### Matching a desired band gap within a set of crystals of two elements

This section shows how to search a set of 14 crystals of two elements for a band gap of 1.962 eV, within 0.200 eV. The band gap of each candidate is calculated in turn with PBE0@PBE in GPAW. Before these calculations were made, the structures were relaxed with PBE+D3(BJ).

The following table lists the known mean atomic mass of each crystal.

| candidate | structure | mean atomic mass (u) |
|---|---|---|
| BeI2 | Ibam | 87.60 |
| As2Te3 | C2/m | 106.53 |
| GaTe | C2/m | 98.66 |
| BaI2 | P-62m | 130.38 |
| BiI | C2/m | 167.94 |
| CdCl2 | CdI2 type | 61.10 |
| BeCl2 | Ibam | 26.64 |
| HgSe | P3_221 | 139.78 |
| Y2Se3 | R-3m | 82.95 |
| MoS2 | P6_3/mmc | 53.36 |
| CdBr2 | R-3m | 90.74 |
| SnCl4 | P2/c | 52.10 |
| HfCl4 | P2/c | 64.06 |
| MgCl2 | CdI2 type | 31.74 |

It helps to know a trend seen in earlier results for crystals of two elements: a higher mean atomic mass usually comes with a smaller band gap. We rely on this trend when picking candidates.

To begin with, we calculate As2Te3 and find a band gap of 0.961 eV. We are below the target, so we look for a lower mean atomic mass. The choice falls on CdBr2, with 90.74 u, which gives 4.595 eV. A straight line through the last two results places the target at a mean atomic mass of about 102.18 u. Of the remaining candidates, GaTe comes nearest, with 98.66 u, and it gives 1.916 eV. This is the crystal we were looking for, and the search ends here after three runs.